At which biaxial strain in the (001) plane does the in-plane stress of SnF4 (I4/mmm) reach −2.6 GPa, within 0.5 GPa? Calculations with LDA in GPAW 26.7.0 answer this. Runs are available only at -1.6, -0.8, +0.8 and +1.6 %.

Starting at −1.6 %, we obtain −5.8 GPa. The value so far is too low. Since more stretching needs more tensile stress, the next setting is +0.8 %, which gives 2.5 GPa. A linear estimate from the last two runs puts the target at about −0.67 %, so we run the closest setting, −0.8 %, and get −2.8 GPa. That matches −2.6 GPa within tolerance, so the search stops here, after three runs.